We seek the share of Si replaced by C at which Si (diamond) has a Debye temperature of 1658 K, to within 50 K, and determine it with MEAM calculations in LAMMPS. We are restricted to the settings 0, 12.5, 50 and 100 %, since these are the only ones for which calculations can be run.

A first calculation at 50 % yields 970 K.

The value is too low. Since one run alone does not show which way to go, we make a second at 100 %, which gives 1681 K.

That is within the tolerance, and the search stops here.

An interpolation between the runs places the exact value of 1658 K at about 98.4 %.